Biaxial strain in the (100) plane as a means to set the minimum direct gap of ZrHfGe2O8 (I-4)

The question is at which biaxial strain in the (100) plane the minimum direct gap of ZrHfGe2O8 (I-4) reaches 4.144 eV, within 0.005 eV. Calculations with PBEsol in the unnamed plane-wave code answer it. The calculations cover only the settings 0, +0.75, +1.5 and +2.25 %.

A first run is made at +0.75 %. The result is 4.125 eV. This is too low. One run does not show which way to go. So a second run is made at 0 %. It gives 4.145 eV. This lies close enough to the target of 4.144 eV. The search stops after two runs. By interpolation between the runs, 4.144 eV itself would lie at about +0.037 %.